This section finds the pressure at which ZnS (wurtzite) has an elastic constant C33 of 174 GPa, within 3 GPa. The runs use PET-OMAD-S in UPET. The calculations cover only the settings 0, 2.5, 5 and 10 GPa.

At 0 GPa, the first run gives 145 GPa. The opening run used the extreme setting at one end. Its result was too low. So the search moves inward to 2.5 GPa. This gives 159 GPa.

A linear estimate from the last two runs puts the target near 5.2 GPa. The closest available setting is 5 GPa, which gives 174 GPa. This lies close enough to the target of 174 GPa. The search stops after three runs.